We seek the share of Ti replaced by Zr at which TiN (rock salt) has a lattice parameter a of 4.2120 Å, to within 0.0200 Å, and determine it with PBEsol calculations in VASP. Calculations are available only at the following settings: 0, 25, 50, 75 and 100 %.

A first calculation at 75 % yields 4.4868 Å.

That lies above the target, but from one point we cannot yet tell the direction. A second run at 100 % gives 4.5543 Å.

Turning round after a step in the wrong direction, we try 25 % and find 4.3160 Å.

The step was in the right direction but too short. A run further on, at 0 %, gives 4.2063 Å.

This lies within the tolerance of the target, so the search ends after four runs.

Exactly 4.2120 Å would lie, by interpolation between the runs, at about 1.3 %.

Taken together, the runs just described form the sequence shown in the table below.

```
share replaced (%)	a (Å)
75	4.4868
100	4.5543
25	4.3160
0	4.2063
```